The question: which of 12 crystals of four elements has a mean nearest-neighbour distance of 2.875 Å, within 0.040 Å? The mean nearest-neighbour distance is calculated with revTPSS in VASP, for one candidate at a time.

We start from the mean atomic mass, which is known for all candidates:

```
candidate,mean atomic mass (u)
HfVSiC (R3m),67.4
Na2NbBiO6 (Fm-3m),44.4
TiTaNbAl9 (Fmm2),47.0
Li2TaSbO6 (R-3),41.3
In4SbAsP2 (Pm),89.7
ZrHfGe2O8 (I-4),45.2
ZrTi2VSi4 (Pmmm),43.8
GePbTeS (R3m),109.9
Ti2VSi4Ge2 (C222),44.9
Ga3InAsP3 (Cm),61.5
K4ZnAsP (R3m),46.8
MgAlB2C2 (Pmm2),16.2
```

Among crystals of four elements, a higher mean atomic mass mostly goes with a larger mean nearest-neighbour distance. We use this to choose the next candidate. Start with Na2NbBiO6. The calculated mean nearest-neighbour distance is 2.181 Å. This is below the target. Next comes In4SbAsP2, whose mean atomic mass is higher: 89.7 u. It gives 2.609 Å. The value falls short. We choose GePbTeS next, since its mean atomic mass, 109.9 u, is higher. It gives 2.863 Å. That matches 2.875 Å. The search ends after three runs.